## Locating a target shear modulus among crystals that contain carbon

A shear modulus of 208 GPa, to within 6 GPa, is the aim of a search among 8 crystals that contain carbon. Candidates are calculated one at a time with r2SCAN+D3(BJ)-ATM in the unnamed code.

The table below lists the volume per atom of the candidates as known from earlier calculations.

| candidate | volume per atom (Å³) |
|---|---|
| ZrTa3C4 (Pm-3m) | 11.449 |
| TaC (P6_3/mmc) | 12.957 |
| ZrC (rock salt) | 12.985 |
| ZrTaC2 (P4/mmm) | 11.902 |
| Zr3TaC4 (Pm-3m) | 12.407 |
| Zr2CN (P4/mmm) | 12.474 |
| K2PdC2 (P-3m1) | 23.384 |
| TaC (zinc blende) | 13.853 |

Earlier results for crystals that contain carbon show that a larger volume per atom mostly goes with a lower shear modulus. This is used to guide the choice.

The first candidate is Zr2CN, for which a shear modulus of 184 GPa is obtained. The value lies below the target. The next candidate, ZrTa3C4, has a smaller volume per atom (11.449 Å³) and yields 232 GPa. Linear estimation from the last two results gives a volume per atom of about 11.962 Å³. The nearest remaining candidate, ZrTaC2 (11.902 Å³), is calculated and gives 210 GPa. This crystal matches the target of 208 GPa, and the search is stopped.